## Zn6AgAu (R-3m): setting density by pressure

Goal: find the pressure at which the density of Zn6AgAu (R-3m) reaches 9.528 g/cm³, within 0.030 g/cm³. Calculations with PBE in VASP. Only 0, 2.5, 5 and 7.5 GPa are open for calculation.

The starting run, at 7.5 GPa, yields 9.954 g/cm³.

Current result: too high. Because pressure raises the density, 5 GPa is the setting to try next. The run gives 9.749 g/cm³.

A straight line through the last two runs reaches the target near 2.3 GPa. Nearest available setting 2.5 GPa gives 9.524 g/cm³.

Close enough to the target of 9.528 g/cm³. Search finished.